## Searching crystals of two elements for a chosen mean nearest-neighbour distance

We're looking among 12 crystals of two elements for one with a mean nearest-neighbour distance of 2.011 Å, give or take 0.030 Å. Each candidate is calculated with PBEsol in GPAW, one after the other.

We start with the mean atomic mass, which is known for all of them.

\begin{tabular}{lr}
\hline
candidate & mean atomic mass (u) \\
\hline
KC (Immm) & 25.6 \\
WGe2 (I4/mmm) & 109.7 \\
GaAs (wurtzite) & 72.3 \\
SiGe (P-6m2) & 50.4 \\
GaS (rock salt) & 50.9 \\
TaB2 (P6/mmm) & 67.5 \\
HfMo (WC type) & 137.2 \\
WO3 (P2\_1/c) & 58.0 \\
Rh2Ru (Immm) & 102.3 \\
CdAs (Pbca) & 93.7 \\
NaGe3 (Cu3Au type) & 60.2 \\
InIr3 (Cu3Au type) & 172.9 \\
\hline
\end{tabular}

Earlier results for crystals of two elements show that those with a higher mean atomic mass mostly have a larger mean nearest-neighbour distance. That gives us a way to choose the next candidate.

Let's begin with WO3. Its mean nearest-neighbour distance is 1.791 Å.

Too low. We go to a higher mean atomic mass and take CdAs, whose mean atomic mass is 93.7 u. That gives 2.541 Å.

A straight line through the last two results puts the target at a mean atomic mass of about 68.5 u. Of the crystals left, TaB2 comes nearest with 67.5 u, and it gives 1.997 Å.

So this crystal is the match, and the search ends after three runs.